The task was to find the share of Se replaced by S that brought the formation energy of GeSe (Pnma) to −0.388 eV/atom, within 0.008 eV/atom. Each run was an rVV10 calculation done in the unnamed code. We could only run calculations at 0, 25, 50, 75 and 100 %, so we limited the search to these settings.

The first run, at 25 %, gave −0.303 eV/atom.
That was too high. To learn which way the value changed, we ran a second calculation at 75 %, which gave −0.387 eV/atom.
That result fell within the tolerance of the target, and we ended the search after two runs.